We look for the biaxial strain in the (100) plane that brings the density of Zn2CdTe3 (C222_1) to 5.59 g/cm³, with a tolerance of 0.01 g/cm³. The calculations use r2SCAN as implemented in VASP 6.6.1. Runs can be carried out at 0, +0.75, +1.5 and +2.25 % but not in between or beyond these settings.

The search begins at 0 %, with a result of 5.65 g/cm³. It is well established that stretching a crystal usually lowers its density. With the current value too high, the sensible next choice is +0.75 %, and it yields 5.62 g/cm³. A linear estimate through the two most recent results points to about +1.50 %. At +1.5 %, the nearest setting available, we get 5.59 g/cm³. This meets the tolerance, and the search ends here, having taken three runs in total.

The following table brings together each of the runs described above, kept in their original order.

<table>
<tr><th>strain (%)</th><th>density (g/cm³)</th></tr>
<tr><td>0</td><td>5.65</td></tr>
<tr><td>0.75</td><td>5.62</td></tr>
<tr><td>1.5</td><td>5.59</td></tr>
</table>